Locating the pressure at which Zn2SeS (R3m) attains a given minimum direct gap

At what pressure does the minimum direct gap of Zn2SeS (R3m) reach 2.776 eV, within 0.009 eV? We answer this with HSE06@PBE calculations in GPAW 26.7.0. Prior to these calculations, the structures were relaxed with PBEsol. Runs are limited to 0, 1, 2 and 3 GPa, and no intermediate settings are available.

Starting at 2 GPa, we obtain 2.716 eV.

As the result is too low and the direction of change is not yet known, a second calculation follows at 3 GPa. It yields 2.770 eV. With this, the target of 2.776 eV is met within the tolerance, and the search stops here.